**Identifying a crystal with a prescribed Young's modulus among crystals of space group R3m**

We searched among 9 crystals of space group R3m for one with a Young's modulus of 134 GPa, within 7 GPa, calculating the Young's modulus with PET-OMAD-S in UPET for one candidate at a time. Values of the volume per atom for all candidates are available from earlier calculations and are listed below.

| candidate | volume per atom (Å³) |
|---|---|
| Al4SbAs2P | 23.647 |
| Ga2In3As3P2 | 24.910 |
| Sn4TeSeS6 | 24.396 |
| Al5Sb4P | 27.229 |
| Al4In3Sb4As3 | 28.644 |
| ZnInPS | 22.594 |
| Ti2Ta3Si2C3 | 12.809 |
| Ta3C2 | 12.586 |
| Sc4In3N7 | 11.744 |

Earlier results for crystals of space group R3m show that those with a larger volume per atom mostly have a lower Young's modulus, and this trend guided the choice among the candidates. The initial calculation, for Al4SbAs2P, gives 85 GPa. This is below the target, so we turned to a crystal with a smaller volume per atom, namely ZnInPS (22.594 Å³), which gives 79 GPa. Contrary to the rule of thumb, the result for ZnInPS moved away from the target, indicating that the volume per atom is not the sole factor, and the search continued with the remaining candidates. As the value lies below the target, the search continued with Ti2Ta3Si2C3, which has a smaller volume per atom of 12.809 Å³ and gives 130 GPa. The crystal thus meets the target of 134 GPa within the tolerance and is the one the search was aimed at.